## A search among films that contain indium for a target surface energy

The aim is to identify which of 16 films that contain indium has a surface energy of 0.674 J/m², to within 0.030 J/m². The surface energy is calculated with PBEsol in the unnamed code, one candidate at a time.

The mean nearest-neighbour distance of each candidate is known from earlier calculations and is listed in the following table.

```
candidate         crystal structure    film  mean nearest-neighbour distance (Å)
Al2In2P3N(11-20)               P3m1   3.8 Å                                2.207
GaIn2Sb2As(100)                Imm2   8.8 Å                                2.582
AlIn2Sb2As(100)                Imm2   4.4 Å                                2.560
GaInO3(001)                    C2/m  11.8 Å                                1.895
In2Au3Sb5(11-20)                R3m   6.7 Å                                2.723
GaInF6(11-20)                   R-3   5.2 Å                                1.862
Al3In2Sb5(11-20)                R3m   6.7 Å                                2.692
Ga2In2Te5S(010)                  Cm   4.2 Å                                2.552
GaIn4P5(11-20)                  R3m   8.2 Å                                2.466
Ga3In2Sb5(11-20)                R3m   4.4 Å                                2.660
ScInTe2(11-20)                 R-3m  10.4 Å                                2.923
In2CuAu3(110)                  P4mm   7.5 Å                                2.764
YSc3InN5(110)                  I4mm   9.2 Å                                2.203
InAs(110)               zinc blende  10.8 Å                                2.622
AlInSbP(11-20)                  R3m   4.2 Å                                2.452
AlGaInSb2P(110)              C222_1  17.2 Å                                2.557
```

Among films that contain indium, a larger mean nearest-neighbour distance has generally been found to accompany a lower surface energy in earlier results. The selection of candidates is guided accordingly. Starting with AlGaInSb2P(110), the calculated surface energy is 0.621 J/m². The result is below the target, which points to a crystal with a smaller mean nearest-neighbour distance. For GaIn4P5(11-20), with a mean nearest-neighbour distance of 2.466 Å, the value obtained is 0.670 J/m². This crystal is therefore the one that was sought, and the search ends after two runs.